### The pressure at which NiCuPdSn (F-43m) reaches a set Fermi velocity

The task is to find the pressure at which the Fermi velocity of NiCuPdSn (F-43m) reaches 7.26 ×10⁵ m/s, within 0.02 ×10⁵ m/s. Calculations with PBEsol in Quantum ESPRESSO answer this. Calculations are available only at 0, 2.5, 5 and 7.5 GPa.

A first calculation at 0 GPa yields 7.11 ×10⁵ m/s.

The first run used an extreme setting. Its value was too low. Only settings on one side remain. The next run uses 2.5 GPa. It gives 7.22 ×10⁵ m/s.

The last step went the right way but not far enough. The next run is at 7.5 GPa, further on. It gives 7.45 ×10⁵ m/s.

The results at 2.5 GPa and 7.5 GPa bracket the target. A run at 5 GPa lies between them. It yields 7.33 ×10⁵ m/s.

No setting meets the tolerance. The target of 7.26 ×10⁵ m/s falls between the results for 2.5 GPa and 5 GPa. These two settings are neighbours. 2.5 GPa comes closest, at 7.22 ×10⁵ m/s. Linear interpolation puts the target at about 3.4 GPa.